A search for work function among films that contain sodium

Among 15 films that contain sodium, which one reaches a work function of 3.15 eV, within 0.10 eV? Calculations with PBEsol in VASP go through them one at a time.

Earlier calculations already give the mean nearest-neighbour distance of each candidate:

\begin{tabular}{lrrr}
\hline
candidate & crystal structure & film & mean nearest-neighbour distance (Å) \\
\hline
NaAlSi(100) & P4/nmm & 12.3 Å & 2.7012 \\
NaLiAgSn2(001) & – & 10 Å, Na at the surface & 2.7938 \\
NaCo2AgO4(010) & C2/m & 7.2 Å & 1.9578 \\
NaPd3(100) & I4/mmm & 7.9 Å & 2.7050 \\
Na2LiTe3(100) & Cmcm & 14.1 Å & 3.0164 \\
NaBi(110) & P4/mmm & 9.6 Å & 3.2515 \\
NaNiSe2(001) & C2/c & 7.3 Å & 2.3988 \\
NaNbSe2(11-20) & P6\_3/mmc & 5.3 Å & 2.6089 \\
Na2LiSbO4(11-20) & P-6m2 & 5.4 Å & 1.9441 \\
NaSn2(100) & Fmmm & 4.7 Å & 3.0597 \\
NaSi2(001) & P4\_132 & 8.0 Å & 2.5696 \\
NaMnSb(100) & P4/nmm & 6.5 Å & 2.7210 \\
KNa2Bi3(110) & – & 14 Å, K at the surface & 3.2632 \\
NaO2(010) & Pnnm & 5.6 Å & 1.6722 \\
NaLiTi2O4(010) & C2/m & 7.3 Å & 1.9845 \\
\hline
\end{tabular}

In earlier results for films that contain sodium, a smaller work function mostly came with a larger mean nearest-neighbour distance, so the mean nearest-neighbour distance serves as a guide.

The search opens with NaNbSe2(11-20), and the result is 4.11 eV.

Above target. Next is NaBi(110), chosen for its larger mean nearest-neighbour distance (3.2515 Å), and it gives 3.15 eV.

This crystal fits the target, and the search ends here.